### Ionisation energy screening of films with (110) faces

We search 8 films with (110) faces for an ionisation energy of 5.702 eV within 0.050 eV, running LDA in PySCF on one candidate after another. A prior r2SCAN relaxation fixes the structures used here.

For each candidate, the band gap is known from earlier calculations and appears in the following table.

| candidate | crystal structure | film | band gap (eV) |
|---|---|---|---|
| Pb7SeS6(110) | C2/m | 8.3 Å | 1.07 |
| HfSnS4(110) | Imma | 5.1 Å | 0.97 |
| TlI(110) | CsCl type | 5.9 Å | 1.82 |
| SrH2(110) | fluorite | 8.3 Å | 1.30 |
| GeO2(110) | I-42d | 5.4 Å | 2.33 |
| CdSe(110) | zinc blende | 4.4 Å | 1.88 |
| Cd3SeS2(110) | Cmc2_1 | 6.3 Å | 1.84 |
| HgSe(110) | zinc blende | 8.7 Å | 0.60 |

Earlier results show a trend within films with (110) faces. A larger band gap mostly comes with a higher ionisation energy, which points to the next candidate. Starting with CdSe(110), we obtain 5.966 eV. Too high. The next choice is TlI(110), with a smaller band gap of 1.82 eV, and it returns 5.730 eV. This crystal meets the target of 5.702 eV, so the search ends after two runs.